A search of crystals of two elements for a chosen minimum direct gap

Calculations with PBE+D2 in ABINIT 10.8.3 are used, one candidate at a time, to find which of 14 crystals of two elements reaches a minimum direct gap of 4.859 eV, allowing 0.200 eV. The table below lists the mean nearest-neighbour distance for each candidate, taken from earlier calculations.

```
candidate,mean nearest-neighbour distance (Å)
MoTe2 (R3m),2.7350
GaP (wurtzite),2.3432
Li2S (antifluorite),2.4692
BeSe (wurtzite),2.2273
BeS (wurtzite),2.0980
Rb2Se (antifluorite),3.4562
CaS (rock salt),2.8395
InSe (P6_3/mmc),2.6401
BeTe (wurtzite),2.4313
GaN (rock salt),2.1235
ZrCl4 (P2/c),2.4015
Rb2Te (antifluorite),3.6561
MgO (rock salt),2.0993
Rb2S (antifluorite),3.3299
```

For crystals of two elements, earlier calculations indicate that where the mean nearest-neighbour distance is larger, the minimum direct gap is mostly smaller. This trend steers the search.

Starting with Rb2Se, the calculation gives 2.216 eV. Since the result lies below the target, the next candidate should have a smaller mean nearest-neighbour distance. The crystal BeTe, with 2.4313 Å, gives 2.797 eV. That is too low, so a crystal with a smaller mean nearest-neighbour distance is chosen next: BeS, whose mean nearest-neighbour distance is 2.0980 Å. It gives 5.128 eV. The last two results, taken on a straight line, point to a mean nearest-neighbour distance of about 2.1365 Å, so GaN is chosen, whose mean nearest-neighbour distance of 2.1235 Å is closest among those left. It gives 2.569 eV. As the result is too low, the search moves to a smaller mean nearest-neighbour distance and takes MgO (2.0993 Å), which comes out at 4.869 eV. With this the result falls inside the tolerance, which identifies the crystal that was looked for.